## Setting the change in volume per atom of Mo (bcc) by variation of pressure

Calculations (LDA, VASP) are used to find at which pressure the change in volume per atom of Mo (bcc) equals -0.810 %, to within 0.100 %. No settings other than 2.5, 5, 7.5 and 10 GPa can be run.

The search begins at 10 GPa, which gives -3.116 %. Since the first run, at the outermost setting, came out too low, the search is confined to the settings on one side of it. The next run, at 5 GPa, gave -1.623 %. The last two runs, joined by a straight line, put the target near 2.3 GPa. At 2.5 GPa, the nearest available setting, -0.829 % is obtained. The result lies within the tolerance of the target, so the search was ended after three runs.